**Debye temperature among crystals of space group P3m1**

Which of 13 crystals of space group P3m1 has a Debye temperature of 434.35 K, within 20.00 K? Candidates are calculated one after another with MACE-MPA-0 in MACE. Each candidate's mean atomic mass, known beforehand, is given in the following table.

```
candidate  mean atomic mass (u)
TiNbWC3                    60.1
CdHgTeSe                  129.9
CoNi2Ru                    69.3
CoCuRu                     74.5
Ge11Sn                     76.5
Si11Ge                     31.8
MgCd2SeS2                  65.4
YAl3Ga2N6                  32.8
NiPdPt                    120.1
GaAlSb2                    85.1
NbCrWN3                    61.8
Al2Ni2Cu                   47.0
Sr3CaMg8                   41.4
```

Earlier results for crystals of space group P3m1 show that those with a higher mean atomic mass mostly have a lower Debye temperature. This guides the choice among the candidates.

YAl3Ga2N6 comes first. Its Debye temperature is 720.27 K.

Too high a value calls for a higher mean atomic mass. The candidate GaAlSb2, with 85.1 u, is calculated next and gives 249.38 K.

From a linear estimate the target lies near a mean atomic mass of 64.6 u. Among the candidates left, MgCd2SeS2 at 65.4 u is closest. It returns 215.50 K.

Against expectation, the result for MgCd2SeS2 moves away from the target, so mean atomic mass is not the only influence. With the result too low, Al2Ni2Cu is chosen for its lower mean atomic mass of 47.0 u. It returns 432.79 K.

That value meets the target of 434.35 K, so this crystal is the one looked for.